Setting the electron affinity of GaTe (single layer) by biaxial strain in its plane

Which biaxial strain in its plane gives GaTe (single layer) an electron affinity of 3.71 eV? A deviation of up to 0.01 eV is accepted. The electron affinity is calculated with PBE in ABINIT 10.8.3. PBEsol was used for the relaxation that preceded these calculations. Runs are possible only at -1, 0, +1 and +2 %.

At 0 %, the result is 3.75 eV. That is too high. One run does not show which way to go, so we try -1 %. This gives 3.71 eV. The target is met at -1 %, with 3.71 eV. That took two runs in total.